# Selecting by effective electron mass among crystals of space group P-4m2

I sought, among 9 crystals of space group P-4m2, a crystal with an effective electron mass of 0.26 mₑ within 0.01 mₑ. The effective electron mass was computed with PBE+D3(BJ) in VASP, one candidate at a time.

For each candidate I already have the band gap from previous calculations, which the following table lists.

| candidate | band gap (eV) |
|---|---|
| ZnHgCl4 | 2.269 |
| SiPbS4 | 0.584 |
| CdHgBr4 | 1.703 |
| CuAgCl2 | 0.499 |
| CdHgCl4 | 1.894 |
| ZnCdTe2 | 0.882 |
| CdHgI2Br2 | 1.221 |
| MgZn2CdTe4 | 1.248 |
| HgIBr | 0.858 |

For crystals of space group P-4m2, previous results indicate that the effective electron mass is mostly larger when the band gap is larger. This tells me which candidate to take next. The search starts with ZnHgCl4. Its effective electron mass is 0.49 mₑ. The result is above the target. Moving to a smaller band gap, I took CdHgI2Br2, at 1.221 eV, which gives 0.26 mₑ. The search is over: this is the crystal that meets the target of 0.26 mₑ.